The aim here is to find the biaxial strain in the (0001) plane at which Al5As3P2 (R3m) has a minimum direct gap of 1.900 eV, to within 0.010 eV, using PBE in Quantum ESPRESSO 7.5. We can run calculations at -1, -0.5, 0, +0.5 and +1 %, and at no other settings.

The search begins at 0 %, with a result of 2.005 eV.

The value is above the target. One run alone cannot tell us the direction, so we try +1 % next and obtain 1.901 eV. With the result inside the tolerance around the target of 1.900 eV, the search is complete.